## Selection of crystals with the rock-salt structure by longitudinal speed of sound

The question was which of 10 crystals with the rock-salt structure had a longitudinal speed of sound of 7.6 km/s, within 0.1 km/s. The longitudinal speed of sound was calculated for one candidate at a time with PBE+D3 in CP2K. The volume per atom of each candidate, known from earlier calculations, was as follows.

| candidate | volume per atom (Å³) |
|---|---|
| CdS | 20.4 |
| AgBr | 24.1 |
| AgCl | 21.3 |
| AgI | 28.6 |
| KCl | 32.6 |
| LiCl | 16.5 |
| CdSe | 23.0 |
| GaN | 9.7 |
| NaCl | 22.9 |
| CdO | 13.6 |

In earlier results for crystals with the rock-salt structure, those with a larger volume per atom tended to have a lower longitudinal speed of sound. Candidates were chosen with this in mind.

1. First, AgBr was taken, giving a longitudinal speed of sound of 2.9 km/s.
2. To raise the value, GaN was calculated next, its volume per atom being 9.7 Å³ and thus smaller. The result was 7.6 km/s.

With this result the crystal sought was found, and no further candidates were calculated.